### Search for a target maximum zone-centre phonon frequency without LO shift in a set of crystals that contain lithium

Which of 10 crystals that contain lithium has a maximum zone-centre phonon frequency without LO shift of 523.0 cm⁻¹, within 20.0 cm⁻¹? The maximum zone-centre phonon frequency without LO shift is calculated for one candidate at a time with MACE-MPA-0 in MACE 0.3.16. Earlier calculations provide the bulk modulus for every candidate, as given in the following table.

```
candidate            bulk modulus (GPa)
Na3LiI4 (P-43m)                    12.9
SrLi8CdB4O12 (P2/m)                72.9
Li6FePb2 (P-62m)                   25.5
LiCuHgI4 (P222)                    13.6
Li2NbOsO6 (R-3)                   129.4
LiAgIr2O6 (R3)                    159.9
LiCo2Sn (Heusler)                 102.5
Li6SeC (P-6m2)                     41.3
NaLiCo2O4 (P2/m)                  105.4
Li2AgBi (Cmcm)                     29.4
```

In earlier results for crystals that contain lithium, the bulk modulus and the maximum zone-centre phonon frequency without LO shift mostly rise together, so that a higher bulk modulus tends to accompany a higher maximum zone-centre phonon frequency without LO shift. This informs the choice of candidate.

For the first candidate, Na3LiI4, the maximum zone-centre phonon frequency without LO shift comes out as 225.4 cm⁻¹. The value lies below the target. Moving to a higher bulk modulus, the next choice is SrLi8CdB4O12 (bulk modulus: 72.9 GPa), with the result 1307.1 cm⁻¹. From the last two results, a straight line indicates a bulk modulus of roughly 29.4 GPa. Li2AgBi, whose bulk modulus of 29.4 GPa is nearest among those left, gives 342.9 cm⁻¹. Drawing a straight line through the last two points gives a bulk modulus of approximately 37.5 GPa. Among the candidates not yet calculated, Li6SeC (41.3 GPa) is nearest, and it gives 524.0 cm⁻¹. This is the crystal that was sought, and the search ends here.